The aim is to find the strain along [11-20] under uniaxial stress that brings the volume per atom of WTeS (P-6m2) to 20.596 Å³ with a tolerance of 0.020 Å³. Calculations are carried out at the PBE+D3(BJ) level in GPAW 26.7.0. The settings considered here are limited to 0, +1.2, +2.4 and +3.6 %.

At 0 %, the first run returns 20.436 Å³. The present value is too low. Because stretching a crystal usually gives it more volume, the appropriate next setting is +1.2 %, and this yields 20.596 Å³. The result agrees with 20.596 Å³ to within the tolerance, so the search ends here, after two runs in total.